Tuning the volume per atom of MnFe2CoNi8 (Pmm2) by strain along [010] under uniaxial stress

At which strain along [010] under uniaxial stress does the volume per atom of MnFe2CoNi8 (Pmm2) come to 11.29 Å³, within 0.01 Å³? I settle this with PBE calculations in VASP. My calculations are restricted to the settings -2.4, -1.2, 0, +1.2 and +2.4 %, so I cannot evaluate any value in between.

At -1.2 %, the first calculation yields 11.16 Å³. So far the value is too low. It is known that stretching a crystal usually gives it more volume. I therefore choose 0 % as the next setting and obtain 11.20 Å³. I estimate the target at about +2.7 % with a straight line through the previous two runs. Running at +2.4 %, the nearest setting, I obtain 11.29 Å³. This is within the tolerance, so I stop here.